This part records a search among 8 crystals that contain arsenic for a minimum direct gap of 3.149 eV, within 0.090 eV. Each candidate was calculated on its own with PBEsol0 in the unnamed plane-wave code. Before these calculations, the crystal structures were relaxed with PBE.

The table below gives the known mean atomic mass of every candidate.

```
candidate    structure  mean atomic mass (u)
BAs        zinc blende                 42.87
InAs       zinc blende                 94.87
In5As3P2          Imm2                 86.08
In3AsP2          I-4m2                 80.22
GaAs       zinc blende                 72.32
AlAs       zinc blende                 50.95
Al4GaAs4P          R3m                 50.83
AlInSbAs          P3m1                 84.62
```

In my earlier results for crystals that contain arsenic, those with a higher mean atomic mass mostly have a smaller minimum direct gap. I used this to guide the choice, but only within crystals that contain arsenic.

First I calculated InAs and got 0.603 eV. To bring the value up, I turned to a crystal with a lower mean atomic mass. That was AlAs, at 50.95 u, which gave 3.196 eV. That is the crystal I was looking for: AlAs, with 3.196 eV, found in two runs.